Here I look among 8 crystals that contain nitrogen for one with a density of 7.591 g/cm³ within 0.200 g/cm³, calculating each candidate in turn with PET-OMAD-S in UPET.

The table lists the mean atomic mass, which I already have for all candidates.

```
candidate   structure  mean atomic mass (u)
ZrCu2N2         P-3m1                 49.27
Ga2In5As6N        R3m                 84.08
B4As3N          P-43m                 35.25
Zr3Hf2VN6        P3m1                 63.80
Al4P3N           Amm2                 26.86
AlB3Sb2N2        Pmm2                 41.37
TaNbCN           P31m                 74.97
MgSnN2          P-6m2                 42.76
```

Earlier results for crystals that contain nitrogen show that those with a higher mean atomic mass mostly have a higher density. I use this to choose the next candidate. The first candidate is Al4P3N. Its density is 2.547 g/cm³. Too low. I move to a higher mean atomic mass and choose Zr3Hf2VN6 (63.80 u), which gives 9.600 g/cm³. The straight line through the last two results crosses the target at a mean atomic mass of about 53.28 u. I therefore calculate ZrCu2N2 (49.27 u), which gives 7.599 g/cm³. This crystal meets the requirement, and the search ends.